The task is to find the share of Se replaced by Te at which MgSe (rock salt) has a density of 4.727 g/cm³, within 0.030 g/cm³, using PBEsol calculations in VASP 6.6.1. Here the choice is restricted: a run can be set up at 0, 25, 50, 75 and 100 %, but nowhere else.

The search opens at 100 %, with a result of 4.899 g/cm³. With the first run at a limit of the range and its value too high, the remaining candidates all lie on one side. Trying 50 % next gives 4.582 g/cm³. Drawing a straight line through the last two results points to roughly 73 %. The closest setting on offer, 75 %, yields 4.742 g/cm³. With that, the target of 4.727 g/cm³ is met within the tolerance after three runs.

For reference, the following table collects each run from the account above, in the order it was done.

\begin{tabular}{lr}
\hline
share replaced (\%) & density (g/cm³) \\
\hline
100 & 4.899 \\
50 & 4.582 \\
75 & 4.742 \\
\hline
\end{tabular}